## Searching crystals that contain germanium for a wanted elastic constant C11

Here the candidates are 13 crystals that contain germanium, and the target is an elastic constant C11 of 287.2 GPa within 10.0 GPa. We compute it with r2SCAN in GPAW for one crystal at a time.

Before starting, it helps to collect what earlier calculations tell us about the volume per atom of each candidate:

| candidate | structure | volume per atom (Å³) |
|---|---|---|
| CoGe | P2_13 | 12.023 |
| Ge3C | P-4m2 | 16.970 |
| SiGe7 | P-43m | 22.528 |
| GeS2 | I-42d | 24.151 |
| Be2GeSnP4 | I-4 | 18.725 |
| HfTaGe2 | P4/mmm | 18.808 |
| GeSe | rock salt | 22.037 |
| GeC | wurtzite | 11.945 |
| SrLi2GeS4 | I-42m | 21.140 |
| SiGe | wurtzite | 21.434 |
| CoGe | CsCl type | 12.161 |
| GeSn | wurtzite | 28.678 |
| GeS2 | P3_121 | 23.357 |

For crystals that contain germanium, earlier results suggest a simple rule: a larger volume per atom usually means a lower elastic constant C11. We let this rule steer the search.

For GeS2 (P3_121), the first crystal we calculate, the elastic constant C11 is 46.1 GPa. As the value falls short of the target, the next candidate is chosen with a smaller volume per atom. This is CoGe (CsCl type) (12.161 Å³), which yields 273.5 GPa. The result is below target, so GeC, with a smaller volume per atom of 11.945 Å³, is next. It gives 439.7 GPa. The value exceeds the target. Next is CoGe (P2_13), with a larger volume per atom, namely 12.023 Å³. The calculation gives 276.5 GPa. After four runs, we can close the search without a hit. The results and the guiding rule place the wanted volume per atom between 11.945 Å³ and 12.023 Å³, and no remaining candidate lies there. The nearest value we found belongs to CoGe (P2_13), with 276.5 GPa.